# The biaxial strain in its plane at which GaTe (single layer) reaches a target maximum zone-centre phonon frequency without LO shift

To find where the maximum zone-centre phonon frequency without LO shift of GaTe (single layer) equals 278.08 cm⁻¹ within 1.00 cm⁻¹, we vary the biaxial strain in its plane and calculate each setting with PBEsol in VASP 6.6.1. We compute this quantity only at 0, +1.5, +3 and +6 %.

The first run, at 0 %, gives 283.19 cm⁻¹. Because the first run sits at an extreme setting and its value exceeds the target, every remaining candidate lies on one side. The next run uses +1.5 % and yields 278.15 cm⁻¹. The result meets the tolerance, and no further runs are needed.